Search over biaxial strain in the (001) plane for a target product of resistivity and mean free path in NbC (rock salt)

At which biaxial strain in the (001) plane does the product of resistivity and mean free path of NbC (rock salt) come to 7.10 ×10⁻¹⁶ Ω m², within 0.01 ×10⁻¹⁶ Ω m²? We answer this with calculations using PBEsol in the unnamed plane-wave code. The setup permits runs at -1.6, -0.8, 0, +0.8 and +1.6 %. No intermediate or further settings enter the calculation.

Starting at +0.8 %, we find 7.18 ×10⁻¹⁶ Ω m². This is too high, and one run does not show which way to go, so we make a second run at −0.8 %. It gives 7.05 ×10⁻¹⁶ Ω m². A straight line through the two latest runs points to about −0.18 %. The closest available setting, 0 %, returns 7.10 ×10⁻¹⁶ Ω m². The result meets the target of 7.10 ×10⁻¹⁶ Ω m² within the tolerance, so the search stops here.